## The biaxial strain in the (001) plane at which ZnH6C2 (P2_1/c) reaches a target volume per atom

At which biaxial strain in the (001) plane does the volume per atom of ZnH6C2 (P2_1/c) come to 9.796 Å³, within 0.020 Å³? I answered this with calculations using HSE06+D3(BJ) in the unnamed plane-wave code. Only -2, -1, 0, +1 and +2 % can be used as settings.

The first run, at 0 %, gives 9.763 Å³.

At this point the result was too low. It is known that stretching a crystal usually gives it more volume, so the next run used +1 % and gave 9.806 Å³. The value is within the tolerance, so the search was complete after two runs.